The minimum direct gap of 8 crystals that contain indium is not yet known. One with 7.2 eV, within 0.1 eV, is wanted. They are calculated one at a time with QSGW in VASP. The structures were relaxed with r2SCAN before these calculations. The mean atomic mass of each candidate is already known:

| candidate | structure | mean atomic mass (u) |
|---|---|---|
| LiInS2 | I-42d | 46 |
| AlInSbAs | P3m1 | 85 |
| AlInAsP | P3m1 | 62 |
| NbInPt | half-Heusler | 134 |
| InP | zinc blende | 73 |
| La2AlInO6 | R-3 | 52 |
| InP | P4_2/mnm | 73 |
| AlInAs2 | P3m1 | 73 |

For crystals that contain indium, earlier results link mean atomic mass and minimum direct gap. A higher mean atomic mass usually comes with a smaller minimum direct gap. The next candidate is chosen on this basis. The search starts with NbInPt, whose minimum direct gap is 0.9 eV. That is too low. The next candidate has a lower mean atomic mass. It is La2AlInO6, at 52 u, and it gives 7.2 eV. Its value meets the target of 7.2 eV. This is the crystal that was looked for.